### Pressure and the density of InAgSe2 (I-42d)

We seek the pressure at which InAgSe2 (I-42d) has a density of 6.332 g/cm³, within 0.030 g/cm³. The answer comes from PBEsol calculations in GPAW 26.7.0. The calculations can be done at 0, 1.5, 3 and 6 GPa only.

First, a run at 3 GPa. It gives 6.090 g/cm³. The current result is too low. Because pressure raises the density, the search turned to 6 GPa, which gave 6.336 g/cm³.

This is within the tolerance, and the search ends. Interpolation between the runs puts an exact value of 6.332 g/cm³ near 5.95 GPa.